# In search of the right strain along [010] under uniaxial stress: the minimum direct gap of Si2Ge3PbN8 (Pm)

My question here is simple: what strain along [010] under uniaxial stress brings the minimum direct gap of Si2Ge3PbN8 (Pm) to 1.119 eV, give or take 0.009 eV? To find out, I ran PBE calculations in GPAW 26.7.0. The settings available to me were limited to -3.6, -2.4, -1.2 and 0 %.

The first calculation, at 0 %, comes out at 1.226 eV. At the edge of the available range, the first setting gives a value above the target. The search is thus restricted to one side. Setting -2.4 % is tried next and yields 1.115 eV. That is close enough to the target of 1.119 eV, so the search ends after two runs.